# Finding a suitable mean nearest-neighbour distance among crystals of four elements

Among 11 crystals of four elements, we search for one whose mean nearest-neighbour distance equals 2.8137 Å to within 0.0100 Å. Each candidate is calculated in turn with PBE+D3(BJ) in VASP 6.6.1. For every candidate, the mean atomic mass is known in advance and is given in the following table.

| candidate | structure | mean atomic mass (u) |
|---|---|---|
| V2Pt2Se7S | P3m1 | 89.74 |
| ScBi2SbTe6 | Cm | 135.03 |
| WSnTeS3 | P3m1 | 87.72 |
| HfNbTe2Se2 | P3m1 | 114.09 |
| W2Sn2SeS7 | Cm | 75.71 |
| W3MoSe4S4 | Cm | 90.97 |
| ZnCdAsCl | P3m1 | 72.04 |
| Bi2As2Te3Se3 | Pm | 118.75 |
| Al3B3Sb2N4 | Amm2 | 34.41 |
| NbWP2Cl2 | P-6m2 | 68.27 |
| Sn2Te2SeS | P2/m | 100.61 |

For crystals of four elements, earlier results indicate that the mean nearest-neighbour distance is mostly larger where the mean atomic mass is higher. This relation helps in choosing which candidate to try.

Starting with Sn2Te2SeS, we obtain a mean nearest-neighbour distance of 2.7784 Å. As the value is too low, the next candidate should have a higher mean atomic mass. For HfNbTe2Se2, with 114.09 u, the calculation gives 2.6982 Å. Contrary to the expected tendency, HfNbTe2Se2 lies further from the target. The mean atomic mass alone does not decide the outcome, and we continue. Since the value is too low, we move to a crystal with a higher mean atomic mass, namely Bi2As2Te3Se3 at 118.75 u. Its result is 2.8071 Å. This crystal is therefore the one being looked for, and the search stops.